The aim is to find the strain along [100] under uniaxial stress at which the volume per atom of Si3Sn (P-4m2) comes to 23.075 Å³, within 0.020 Å³, using PBEsol calculations in Quantum ESPRESSO 7.5. The accessible settings are limited to -2.4, -1.6, -0.8 and 0 %, and no intermediate values can be run.

A first run at 0 % yields 23.195 Å³.

Because stretching a crystal usually gives it more volume, a value that is too high indicates which side to search next. The choice is −1.6 %, giving 22.984 Å³.

Using a straight line through the last two runs, the estimate is about −0.91 %. The nearest setting, −0.8 %, yields 23.089 Å³.

Here the result falls within the tolerance, which concludes the search.

In order of execution, the runs discussed so far are summarized below.

| strain (%) | volume per atom (Å³) |
|---|---|
| 0 | 23.195 |
| −1.6 | 22.984 |
| −0.8 | 23.089 |